Task: among 12 films that contain aluminium, find one with an electron affinity of 3.382 eV, within 0.090 eV. Method: HSEsol. Program: VASP 6.6.1. One candidate per run. The crystal structures were relaxed beforehand with r2SCAN, a different method. The candidates and their band gap, as known from earlier calculations, are as follows.

```
candidate,crystal structure,film,band gap (eV)
ScAl2InN4(11-20),P3m1,5.0 Å,1.985
AlGa2In2P5(11-20),R3m,7.9 Å,1.965
AlGa4P5(11-20),R3m,5.8 Å,1.064
Al3AsPN(11-20),P3m1,5.5 Å,1.373
Al4InSb4P(100),I-4,14.4 Å,0.892
AlGaSbAs(11-20),R3m,4.2 Å,2.179
AlBN2(11-20),P3m1,10.0 Å,3.835
Al3As2P(11-20),P3m1,7.9 Å,1.913
Y2ScAlO6(11-20),P-6m2,3.5 Å,4.994
Al3In2P5(11-20),R3m,4.0 Å,2.791
AlAs(110),zinc blende,18.1 Å,1.589
AlIn2As3(100),I-4m2,4.2 Å,2.228
```

Earlier results for films that contain aluminium show a trend. Those with a larger band gap mostly have a smaller electron affinity. This guides the choice of candidates.

Al3As2P(11-20) is calculated first. The electron affinity is 4.083 eV. Too high. So the next candidate has a larger band gap. This is AlIn2As3(100), at 2.228 eV. Result: 3.436 eV. This crystal is the one sought. The search ends.